Runs with r2SCAN in the unnamed plane-wave code are used to find the biaxial strain in the (0001) plane at which Mg5Zn3O8 (R3m) reaches a band gap of 3.17 eV. A deviation of up to 0.01 eV is accepted. Structure relaxation was done separately, with PBEsol. We can run at -2.25, -1.5, -0.75 and 0 %. No other settings are possible.

The first run, at 0 %, gives 3.10 eV. The first run sat at the edge of the available settings. Its value came out too low. All remaining candidates lie on one side, and -0.75 % is next. It yields 3.14 eV. A straight line through the last two runs reaches the target at about -1.31 %. The nearest available setting is -1.5 %. It gives 3.17 eV. That is within the tolerance. The search ends at -1.5 %, with 3.17 eV, after three runs.